Here the question is at what biaxial strain in the (10-10) plane the density of K4ZnBiAs (R3m) comes to 2.91 g/cm³ within 0.01 g/cm³, and it is answered by PBE calculations run in the unnamed plane-wave code. Only the settings -1, -0.5, 0, +0.5 and +1 % were accessible in the calculations.

The search begins at 0 %, where the result is 2.87 g/cm³.
Because stretching a crystal usually lowers its density, a result that is too low points to -1 % as the next setting. That run gives 2.91 g/cm³.
This lies within the tolerance, so the search ends here.